### Which of the crystals of space group R3m has the wanted effective hole mass?

Using PBEsol in VASP, we search 12 crystals of space group R3m for one with an effective hole mass of 0.91 mₑ, allowing a deviation of 0.10 mₑ. Candidates are calculated one at a time.

The table below collects the band gap of the candidates, taken from earlier calculations.

```
candidate,band gap (eV)
BeCd4Te5,0.879
AgPO3,1.088
Hf2NiPtSn2,0.589
NaYBr2Cl2,3.777
Cs2TeBr3Cl3,2.231
Al3InAs2P2,1.271
NbCu3Te3Se,0.824
Zn3Cd2Te4Se,0.519
Mg4HgSe2S3,0.840
Ba3VMnO8,1.125
Al2GaIn4P7,0.833
Cd3PbS4,1.279
```

For crystals of space group R3m, a larger band gap has mostly gone together with a larger effective hole mass in earlier results, and this helps us decide which candidate to try.

The search starts with NbCu3Te3Se, which gives 0.36 mₑ.

Too low. The next choice is Al3InAs2P2, with a larger band gap of 1.271 eV, and it yields 0.26 mₑ.

The result for Al3InAs2P2 moved away from the target, against the rule of thumb. So the band gap is not all that counts. The search goes on. Since the result is below the target, we look for a larger band gap. Cd3PbS4, at 1.279 eV, gives 0.90 mₑ.

This result meets the tolerance, so this crystal is the one we wanted.